### Searching among crystals of space group I4_1/amd that contain oxygen for a crystal with a prescribed Debye temperature

The aim of this numerical experiment is to find, among 13 crystals of space group I4_1/amd that contain oxygen, one whose Debye temperature is 472 K within 10 K. The Debye temperature is calculated with PBE in VASP, one candidate at a time. Values of the volume per atom from earlier calculations are available for all candidates and are listed below.

```json
[
  {"candidate": "ScAsO4", "volume per atom (Å³)": 12.0},
  {"candidate": "LaAsO4", "volume per atom (Å³)": 15.4},
  {"candidate": "HfSiO4", "volume per atom (Å³)": 11.0},
  {"candidate": "ZrO2", "volume per atom (Å³)": 14.6},
  {"candidate": "YPO4", "volume per atom (Å³)": 12.2},
  {"candidate": "YBiO4", "volume per atom (Å³)": 16.0},
  {"candidate": "TiO2", "volume per atom (Å³)": 11.7},
  {"candidate": "SnO2", "volume per atom (Å³)": 14.2},
  {"candidate": "YAsO4", "volume per atom (Å³)": 13.5},
  {"candidate": "HfO2", "volume per atom (Å³)": 14.1},
  {"candidate": "NaLaO2", "volume per atom (Å³)": 16.7},
  {"candidate": "NaLuO2", "volume per atom (Å³)": 12.9},
  {"candidate": "SnSiO4", "volume per atom (Å³)": 11.0}
]
```

The choice of candidate follows a trend seen in earlier results for crystals of space group I4_1/amd that contain oxygen: where the volume per atom is larger, the Debye temperature is mostly lower.

1. The search starts with ZrO2, whose Debye temperature is calculated to be 401 K.
2. This is too low, so the next candidate should have a smaller volume per atom. We choose YAsO4, whose volume per atom is 13.5 Å³, and obtain 475 K.

This lies within the tolerance around the target of 472 K, so this crystal is the one sought, found after two runs.